The task is to find the biaxial strain in the (111) plane at which the strain normal to the plane of InPt3 (Cu3Au type) reaches -1.49 %, within 0.10 %. Each run is a PBEsol calculation in GPAW. Calculations can be performed at -1.6, -0.8, +0.8 and +1.6 % only.

At -1.6 %, the first run yields 1.49 %. The result is too high, and because a crystal that is stretched in a plane usually gets thinner across it, the search moves to -0.8 %. This run gives 0.75 %. The linear estimate from the last two runs is about +1.62 %. The run at +1.6 %, the closest available setting, gives -1.48 %. The result matches the target -1.49 % within the tolerance, so no further runs are needed.

Each run mentioned so far is listed below, ordered by the time it was made.

| strain (%) | normal strain (%) |
|---|---|
| -1.6 | 1.49 |
| -0.8 | 0.75 |
| 1.6 | -1.48 |